Objective: one of 12 films with (11-20) faces with an ionisation energy of 5.945 eV, to within 0.070 eV. Method: r2SCAN in the unnamed code, one candidate per run. The band gap of the candidates, known from previous calculations, is listed below.

<table>
<tr><th>candidate</th><th>crystal structure</th><th>film</th><th>band gap (eV)</th></tr>
<tr><td>MgSiO3(11-20)</td><td>R-3</td><td>4.7 Å</td><td>4.5</td></tr>
<tr><td>ZnCdTe2(11-20)</td><td>P3m1</td><td>11.0 Å</td><td>2.1</td></tr>
<tr><td>InGaZnO4(11-20)</td><td>R3m</td><td>4.9 Å</td><td>1.6</td></tr>
<tr><td>InP(11-20)</td><td>wurtzite</td><td>4.2 Å</td><td>2.3</td></tr>
<tr><td>MnZn4Se5(11-20)</td><td>R3m</td><td>8.2 Å</td><td>1.7</td></tr>
<tr><td>Al2PN(11-20)</td><td>P3m1</td><td>8.7 Å</td><td>1.5</td></tr>
<tr><td>ScInO3(11-20)</td><td>R3c</td><td>5.4 Å</td><td>2.5</td></tr>
<tr><td>MgZn2P2(11-20)</td><td>P-3m1</td><td>3.9 Å</td><td>1.8</td></tr>
<tr><td>AlGa2In2Sb5(11-20)</td><td>R3m</td><td>6.8 Å</td><td>0.4</td></tr>
<tr><td>In3AsP2(11-20)</td><td>P3m1</td><td>4.3 Å</td><td>2.0</td></tr>
<tr><td>SiGe(11-20)</td><td>P3m1</td><td>6.0 Å, H-capped</td><td>1.8</td></tr>
<tr><td>AlGa3InP5(11-20)</td><td>R3m</td><td>3.9 Å</td><td>2.3</td></tr>
</table>

For films with (11-20) faces, a higher ionisation energy is mostly found together with a larger band gap, according to earlier results. Candidates are chosen accordingly.

For ScInO3(11-20), the first candidate, the calculated ionisation energy is 6.729 eV.

The next candidate, InGaZnO4(11-20), has a smaller band gap of 1.6 eV, chosen because the last result was too high. Its result is 5.939 eV.

The crystal therefore matches the target of 5.945 eV within tolerance, after two runs.